This section follows a search for the pressure that brings the lattice parameter c of MgTiO3 (R-3c) to 12.979 Å, with a tolerance of 0.020 Å, based on PBEsol runs in Quantum ESPRESSO. Runs are available at 0, 3, 6 and 12 GPa and at no other settings, which means the setting in question can only be one of these.

The initial run is made at 0 GPa and gives 13.178 Å.

It is known that pressure usually shortens the lattice parameters. With the current value too high, this pointed the search toward 6 GPa, and the run there gave 12.993 Å. Since the value is within the tolerance, the search ends at this run, having used two runs in total.